How the minimum direct gap of Cd4SeS3 (P3m1) responds to pressure

The aim is to find the pressure at which the minimum direct gap of Cd4SeS3 (P3m1) reaches 0.692 eV, within 0.010 eV. Calculations with WC+SOC in GPAW 26.7.0 answer this. The crystal structures were relaxed beforehand with PBE. Calculations could be carried out at 0, 2, 4 and 8 GPa and at no other settings.

The starting point is 0 GPa. It gives 0.476 eV. Since the first setting lies at one end of the range, a result that is too low leaves only one side open. The search moves to 4 GPa. This run gives 0.603 eV. By a linear estimate, the target lies at roughly 6.8 GPa. The run is made at 8 GPa, the nearest available setting. It returns 0.697 eV. The result falls within the tolerance. In total, the search took three runs.